I looked for the biaxial strain in the (100) plane at which the volume per atom of AlGa5In2N8 (Cm) reaches 13.493 Å³, within 0.060 Å³, by calculating it with PBE in SIESTA 5.4.2. Only 0, +1.5, +3 and +4.5 % can be used as settings.

At +4.5 %, the first calculation yields 13.606 Å³.

At this point the result was too high. It is known that stretching a crystal usually gives it more volume, so the next run used +3 % and gave 13.324 Å³. The neighbouring settings +3 % and +4.5 % give results on either side of the target of 13.493 Å³, and no setting between them is available. Neither result lies within the tolerance. The closest is +4.5 %, with 13.606 Å³, and a straight line through both results meets the target near +3.9 %.